The target for Al5Cu (Pmmn) is a volume per atom of 15.11 Å³, within 0.03 Å³. The setting to find is the pressure, and PBEsol calculations in VASP 6.6.1 are used for it. Calculations can be done at 0, 1.5, 3 and 4.5 GPa and at no other setting.

Run one is at 0 GPa and yields 15.37 Å³.

So far the result is too high. We know that pressure lowers the volume per atom. That points to 1.5 GPa, which gives 15.12 Å³.

Close enough to the target of 15.11 Å³. The search ends after two runs.